Finding a crystal of a chosen maximum zone-centre phonon frequency without LO shift among crystals of the Cu3Au type that contain tin

Target: a maximum zone-centre phonon frequency without LO shift of 99 cm⁻¹, within 5 cm⁻¹, among 9 crystals of the Cu3Au type that contain tin. Each candidate is calculated in turn with PBE in VASP 6.6.1.

Earlier calculations give the following values of volume per atom for the candidates.

| candidate | volume per atom (Å³) |
|---|---|
| Ce3Sn | 27.6 |
| Pt3Sn | 16.7 |
| AuSn3 | 25.0 |
| Ti3Sn | 18.1 |
| LaSn3 | 28.0 |
| AgSn3 | 25.5 |
| La3Sn | 32.1 |
| Pd3Sn | 16.5 |
| Mg3Sn | 22.6 |

Among crystals of the Cu3Au type that contain tin, a larger volume per atom has mostly gone with a lower maximum zone-centre phonon frequency without LO shift in earlier results. The choice is guided by this.

1. The first candidate is Pt3Sn, with a maximum zone-centre phonon frequency without LO shift of 164 cm⁻¹.
2. Above target, so the next candidate has a larger volume per atom: Mg3Sn at 22.6 Å³, giving 232 cm⁻¹.
3. For Mg3Sn, the result went the wrong way, contrary to expectation from the volume per atom. Other factors evidently play a part. The search is continued. Since the last value exceeds the target, a candidate with a larger volume per atom is chosen. La3Sn (32.1 Å³) gives 103 cm⁻¹.

With this, a crystal matching the target of 99 cm⁻¹ is identified. The search ends here.